This section determines the biaxial strain in the (001) plane for which the maximum atomic spin moment of LaMnGa2 (P4/mmm) is 3.292 μB within 0.005 μB. All runs use PBEsol in FLEUR. Runs are available at -2.4, -1.2, 0, +1.2 and +2.4 % and at no intermediate or further settings.

A first run at 0 % results in 3.218 μB.

This is too low. Since one run does not show which direction to go, a second run is made at -2.4 %. It gives 3.182 μB.

The last step went in the wrong direction, so the next run is at +1.2 %, on the other side. It gives 3.259 μB.

A linear estimate from the last two results gives about +2.7 %. The closest setting that can be used is +2.4 %, and it gives 3.291 μB.

This is within the tolerance, so the search ends after four runs.